SiGe (wurtzite): adjusting thickness of a hydrogen-capped film with (11-20) faces to reach a chosen minimum direct gap

This search fixes the thickness of a hydrogen-capped film with (11-20) faces for which SiGe (wurtzite) reaches a minimum direct gap of 1.43 eV, give or take 0.06 eV. Calculations: PBE, Quantum ESPRESSO 7.5. We can run the calculations only at 5.9, 7.9, 9.9 and 11.9 Å.

At 7.9 Å the calculation returns 2.06 eV. Above target, direction unknown. Second run at 5.9 Å: 2.55 eV. The last step goes the wrong way. We switch to 9.9 Å, on the other side, and get 1.70 eV. The value moves toward the target but does not reach it, so we go further to 11.9 Å: 1.44 eV. The value is close enough to 1.43 eV, so the search closes after four runs.